Among 13 films that contain magnesium, one with an ionisation energy of 4.77 eV, within 0.10 eV, is sought. The ionisation energy is calculated for one candidate at a time at the PBE level with GPAW 26.7.0.

The following table lists the candidates together with their band gap, taken from earlier calculations.

```
candidate         crystal structure    film  band gap (eV)
MgZn5O6(10-10)                 P31m  14.8 Å            1.4
Mg2ZnCdO4(110)                 P4mm  11.1 Å            0.9
MgV2O6(010)                    C2/m   6.9 Å            2.8
CsMgCl3(11-20)             P6_3/mmc   7.4 Å            4.8
MgZnF4(010)                    Cmmm  13.5 Å            3.9
Na4MgTe2Cl2(100)             I4/mmm  11.8 Å            1.4
Mg3TeSeS(11-20)                P3m1   6.4 Å            2.3
MgTi2O5(001)                   Cmcm   5.1 Å            2.8
Mg5ZnO6(10-10)                 P31m   5.0 Å            2.5
MgSiP2(010)                  Pna2_1   8.1 Å            1.6
MgGeN2(010)                  Pna2_1  13.3 Å            2.1
CaMgS2(10-10)                  R-3m   6.7 Å            1.8
CaMg2Bi2(11-20)               P-3m1   4.8 Å            1.3
```

For films that contain magnesium, it is known from earlier results that the ionisation energy is mostly higher where the band gap is larger. This relation is applied when candidates are chosen.

1. MgZn5O6(10-10) is calculated first and gives 6.21 eV.
2. The result lies above the target, and the next candidate is therefore Mg2ZnCdO4(110), whose band gap is smaller at 0.9 eV. A value of 4.72 eV is obtained.

This crystal is therefore the one sought, and the search was ended after two runs.